Out of 12 crystals of space group P3m1, we look for one with a transverse speed of sound of 4.059 km/s, within 0.090 km/s, and compute the transverse speed of sound one candidate at a time with PET-OMAD-S in UPET 0.3.1.

From earlier calculations we already have the volume per atom of each candidate, and we put them in a table.

<table>
<tr><th>candidate</th><th>volume per atom (Å³)</th></tr>
<tr><td>MgZnCdS3</td><td>22.11</td></tr>
<tr><td>Zn2Cd2TeS3</td><td>23.91</td></tr>
<tr><td>Ge2SnSe2S</td><td>22.54</td></tr>
<tr><td>Al6SbAs2P3</td><td>22.52</td></tr>
<tr><td>Al3In3As5P</td><td>25.02</td></tr>
<tr><td>CaAlSiH</td><td>16.73</td></tr>
<tr><td>ZrNb2CN2</td><td>11.14</td></tr>
<tr><td>MgZnCdTe3</td><td>31.82</td></tr>
<tr><td>Si3Ge3SnC</td><td>19.75</td></tr>
<tr><td>ZrTa2MoC2</td><td>13.85</td></tr>
<tr><td>Al4Sb3As</td><td>27.50</td></tr>
<tr><td>AuPdSnSb</td><td>21.23</td></tr>
</table>

Among crystals of space group P3m1, a larger volume per atom mostly goes with a lower transverse speed of sound, judging by earlier results. That guides our choice here.

1. We start with Al3In3As5P, and its transverse speed of sound comes out at 2.513 km/s.
2. Since we're below the target, we try ZrTa2MoC2, with its smaller volume per atom of 13.85 Å³. It gives 2.603 km/s.
3. The result is below the target, so we go for a smaller volume per atom. With ZrNb2CN2, at 11.14 Å³, we get 4.085 km/s.

That matches what we want, so this crystal is our answer.